# Finding the biaxial strain in the (100) plane at which Sr2SnO4 (I4/mmm) reaches a target band gap

The aim is to find the biaxial strain in the (100) plane at which Sr2SnO4 (I4/mmm) has a band gap of 4.175 eV, to within 0.030 eV. I use HSE06@PBE in GPAW. Structures had been relaxed with PBEsol prior to these runs. I can run calculations only at the following settings: -2.4, -1.2, 0, +1.2 and +2.4 %.

I start at 0 % and obtain 4.526 eV.

The value is above the target. To find the direction, I run a second point at +2.4 %, which gives 4.190 eV. It matches the target of 4.175 eV within the tolerance. Search complete.